We sought the biaxial strain in the (0001) plane at which the mean nearest-neighbour distance of LiNbO3 (R3c) reaches 1.909 Å, within 0.002 Å, using LDA calculations in VASP 6.6.1. Runs can be carried out only at -3, -1.5, 0, +1.5 and +3 %, with no intermediate settings.

The search starts at -3 % with a result of 1.887 Å.

It is known that stretching a crystal usually moves its atoms apart. As the value reached so far is too low, the search moves to the side this points to, where -1.5 % gives 1.897 Å.

From a straight line through the last two points, the target should lie at roughly +0.3 %. The run at 0 %, the nearest setting available, yields 1.908 Å.

The value is within the tolerance, which ends the search.